This entry records the search for the biaxial strain in the (11-20) plane at which the volume per atom of ZnS (wurtzite) reaches 18.792 Å³, within 0.030 Å³. Each run is a PBEsol calculation performed in GPAW. Calculations are available only at the following settings: -3, -2, -1 and 0 %.

A first calculation at 0 % returns 19.207 Å³.

So far the result is too high. It is known that stretching a crystal usually gives it more volume. The search therefore moves to -2 %, which yields 18.786 Å³.

This lies within the tolerance around the target of 18.792 Å³, and the search ends after two runs.